Of 9 crystals of the WC type, which reaches a minimum optical phonon frequency of 86.3 cm⁻¹ (tolerance 20.0 cm⁻¹)? Each candidate is calculated in turn with PBE in SIESTA 5.4.2.

Known in advance for all candidates: the mean atomic mass.

\begin{tabular}{lr}
\hline
candidate & mean atomic mass (u) \\
\hline
TaCu & 122.25 \\
ZrHf & 134.86 \\
CuRh & 83.23 \\
NbC & 52.46 \\
TiCu & 55.71 \\
MoN & 54.98 \\
IrRu & 146.64 \\
WN & 98.92 \\
CrN & 33.00 \\
\hline
\end{tabular}

Earlier results for crystals of the WC type show that a higher mean atomic mass mostly goes with a lower minimum optical phonon frequency. This guides the choice of the next candidate.

For TaCu, calculated first, the result is 107.6 cm⁻¹. A higher mean atomic mass should lower the result. Candidate ZrHf (134.86 u) gives 84.3 cm⁻¹. The target was 86.3 cm⁻¹, and this crystal meets it. Search stopped after two runs.